Among 16 crystals of space group P3m1, one with a mean nearest-neighbour distance of 2.661 Å, within 0.030 Å, is to be found. Candidates are calculated one at a time with PET-MAD-S 1.6 in UPET.

Listed below is the mean atomic mass of each candidate, known beforehand.

```
candidate    mean atomic mass (u)
HfSiSnC                      84.3
In3Cu                       102.0
YAlN2                        36.0
AlGaInP3                     50.7
In3AsP2                      80.2
Ti4Ge2SnC3                   49.1
HgZnTe2                     130.3
HfTi4NbC6                    44.6
Au2Ge2Te5                   130.8
AlGa2Sb2As                   80.8
Be3Cd3SeS5                   50.3
Hf3Ge4Sn                    118.1
YScInN3                      48.5
GaIn5N6                      60.7
Mg5HgTe4Se2                  82.5
Hg2TeSe                     151.9
```

The choice was guided by earlier results for crystals of space group P3m1: where the mean atomic mass is higher, the mean nearest-neighbour distance is mostly larger as well.

HfSiSnC is calculated first. Its mean nearest-neighbour distance comes out as 2.267 Å. Below target, so the next candidate has a higher mean atomic mass: Au2Ge2Te5 at 130.8 u, giving 2.851 Å. Linear estimate: a mean atomic mass of about 115.7 u. Nearest remaining candidate: Hf3Ge4Sn, at 118.1 u. Result: 2.619 Å. From a straight line through the two latest results, a mean atomic mass of about 120.4 u is expected to meet the target. HgZnTe2, with 130.3 u, is nearest among the remaining ones. Result: 2.701 Å. No crystal was found after four runs. A mean atomic mass between 118.1 u and 130.3 u is indicated by the results and by the rule that guided the search. No untried candidate lies in this interval. The nearest value obtained was 2.701 Å, for HgZnTe2.